For Zr4ZnPt (C2/m), the strain along [100] under uniaxial stress giving a mean nearest-neighbour distance of 2.879 Å within 0.001 Å is located with PBEsol calculations in VASP. Computations were restricted to 0, +1, +2 and +3 %.

The calculation at +2 % comes first and gives 2.875 Å.

As stretching a crystal usually moves its atoms apart and the result so far is too low, the search moves to +3 %, giving 2.879 Å. The result matches the target of 2.879 Å within tolerance, and no further runs are needed.